We look for the pressure at which LaCo5 (P6/mmm) has a lattice parameter c of 3.9396 Å. A result within 0.0020 Å of this counts as a match. All runs use MACE-MPA-0 in MACE 0.3.16. To answer this, we work with a short list of settings: 0, 3, 6, 9 and 12 GPa. No other settings can be used for the runs.

As a starting point we choose 6 GPa, and the calculation gives 3.9277 Å. Let us use what we know from physics. The current value is too low, and pressure usually shortens the lattice parameters. That points us toward 0 GPa, and the calculation gives 3.9528 Å. A linear estimate from the last two runs puts the target at about 3.2 GPa. The nearest setting we can use is 3 GPa, which gives 3.9399 Å. That result lies within the tolerance, and we can stop here. The search took three runs.

The table below lists every run described above, in the order in which it was made.

| pressure (GPa) | c (Å) |
|---|---|
| 6 | 3.9277 |
| 0 | 3.9528 |
| 3 | 3.9399 |